**Lattice parameter a of SiGe (C2/m) as a function of share of Ge replaced by Sb**

I wanted to know at which share of Ge replaced by Sb the lattice parameter a of SiGe (C2/m) reaches 17.326 Å, within 0.020 Å. I answered this with calculations using PET-OMat-S in UPET 0.3.1. My runs can be set up at 0, 5.56, 8.33 and 16.67 % and nowhere else.

A first calculation at 16.67 % gives 17.572 Å. At the extreme setting used first, the result was too high. I therefore turned to the remaining side and ran 5.56 %, which gives 17.336 Å. This is within the tolerance, so I ended the search here.